The task is to determine the pressure that brings the lattice thermal conductivity at 300 K of LiScS2 (R-3m) to 9.0 W/(m K) ± 0.3 W/(m K), by calculations with PBEsol in GPAW. Only the settings 0, 2, 4 and 8 GPa can be computed.

The first run, at 0 GPa, gives 5.9 W/(m K). A value too low at the extreme setting leaves settings on one side only. Of these, 4 GPa comes next. Its result is 8.8 W/(m K). The target was 9.0 W/(m K). This result is within the tolerance, so no further run is needed.